Calculations with rev-vdW-DF2 in VASP 6.6.1 determine at which biaxial strain in the (0001) plane the mean nearest-neighbour distance of WMoTe4 (P-6m2) reaches 2.7551 Å, to within 0.0010 Å. Calculations are available only at 0, +1, +2 and +3 %.

Starting at 0 %, the value is 2.7340 Å. So far the result is too low. Because stretching a crystal usually moves its atoms apart, the search moves to +1 %. The result there is 2.7405 Å. A straight line through the last two runs reaches the target at about +3.2 %. The nearest available setting, +3 %, gives 2.7547 Å. That result meets the target of 2.7551 Å within the tolerance. The search stops after three runs.